Target volume per atom of MgS (wurtzite): scan in biaxial strain in the (0001) plane

For MgS (wurtzite), the biaxial strain in the (0001) plane is varied until the volume per atom is within 0.04 Å³ of 22.26 Å³. All runs use PBEsol in VASP 6.6.1. Calculations are available only at -1.6, -0.8, 0, +0.8 and +1.6 %.

The search starts at 0 %, which gives 22.52 Å³. The current value is too high. Since stretching a crystal usually gives it more volume, the next setting is −1.6 %, which gives 22.18 Å³. The target lies between the results at −1.6 % and 0 %. The next run, at −0.8 %, gives 22.36 Å³. Between −1.6 % and −0.8 %, which are neighbours in the set of settings, the result crosses 22.26 Å³ without coming within the tolerance. Closest: −1.6 %, 22.18 Å³. Estimated position of 22.26 Å³ by linear interpolation: about −1.24 %.